At which share of In replaced by Ga does the Debye temperature of ScInN2 (P3m1) reach 480.64 K, within 5.00 K? Calculations with PBE in the unnamed code answer this. Runs could be performed at 0, 33.3, 66.7 and 100 % and at no other settings.

At 0 %, the first run yields 413.61 K.

With the first run placed at the extreme end of the range and its result too low, the search could only move in one direction. 66.7 % was therefore tried next, giving 478.22 K.

Since this is within the tolerance of the target value, the search was complete after two runs.